For Al2Au (antifluorite), we search for the biaxial strain in the (110) plane that gives a volume per atom of 18.298 Å³ within 0.020 Å³. The runs use PBEsol in the unnamed code. Calculations are available only at -0.8, 0, +0.8 and +1.6 %.

We start at 0 %. This gives 18.028 Å³. The value so far is too low. Since stretching a crystal usually gives it more volume, the next run uses +0.8 %. It gives 18.154 Å³.

A straight line through the last two points meets the target near +1.71 %. We take +1.6 %, the nearest setting, which gives 18.301 Å³. It matches the target of 18.298 Å³ within the tolerance. No further runs are needed.